Which of 15 crystals of two elements has a minimum direct gap of 2.59 eV, within 0.20 eV? The minimum direct gap is calculated for one candidate at a time with HSE06@PBE in GPAW. Lattice and atomic positions were taken from an earlier relaxation carried out with LDA.

The following table lists the candidates with their mean atomic mass, which is known beforehand.

| candidate | structure | mean atomic mass (u) |
|---|---|---|
| Al2O3 | C2/m | 20.39 |
| PbSe | rock salt | 143.09 |
| SrO | zinc blende | 51.81 |
| K2Te | P6_3/mmc | 68.60 |
| AlSb | zinc blende | 74.37 |
| Ta2O5 | Cm | 63.13 |
| BaSe | rock salt | 108.15 |
| Si3N4 | P31c | 20.04 |
| ZrO2 | Pbca | 41.07 |
| HfO2 | rutile | 70.16 |
| AlAs | wurtzite | 50.95 |
| Ta2O5 | C2/m | 63.13 |
| Ta2O5 | Cmmm | 63.13 |
| SrF2 | fluorite | 41.87 |
| SiGe | Pmma | 50.36 |

Among crystals of two elements, a higher mean atomic mass has mostly gone together with a smaller minimum direct gap in earlier results. The search uses this as a guide. AlSb is calculated first, and its minimum direct gap is 2.36 eV. Because the last result falls short of the target, K2Te is taken next for its lower mean atomic mass of 68.60 u. Its result is 2.55 eV. With this the search is complete. This crystal meets the target of 2.59 eV within the tolerance.